We look for a crystal among 10 crystals of space group Pm-3m with a linear thermal expansion coefficient at 300 K of 10.17 ×10⁻⁶/K, to within 0.70 ×10⁻⁶/K. Each candidate is calculated separately, using PET-OMAD-S in UPET.

Earlier calculations give the shear modulus of each candidate, listed in the table below.

```
candidate  shear modulus (GPa)
Sc4As3P                  52.35
K4ICl3                    8.46
Zr3TiC4                 145.42
Zr4C3N                  153.71
Ba3SrCl8                 10.25
TiTa3C4                 165.35
ZrTa3C4                 157.48
CoNi3Si8                 70.28
HfTa3C4                 161.17
Y3PbC                    63.24
```

The search is guided by a trend seen in earlier results for crystals of space group Pm-3m. Those with a higher shear modulus mostly have a smaller linear thermal expansion coefficient at 300 K.

Our first calculation, for Zr4C3N, gives a linear thermal expansion coefficient at 300 K of 6.23 ×10⁻⁶/K. Since the value is too low, we pick Zr3TiC4, whose shear modulus is lower at 145.42 GPa. The calculation gives 8.25 ×10⁻⁶/K. The result is below the target. We move to a crystal with a lower shear modulus, Y3PbC at 63.24 GPa, and obtain 11.27 ×10⁻⁶/K. Too high, so we choose a higher shear modulus. The next candidate is CoNi3Si8 (70.28 GPa), which gives 9.95 ×10⁻⁶/K. This crystal therefore meets the target of 10.17 ×10⁻⁶/K, and the search is complete after four runs.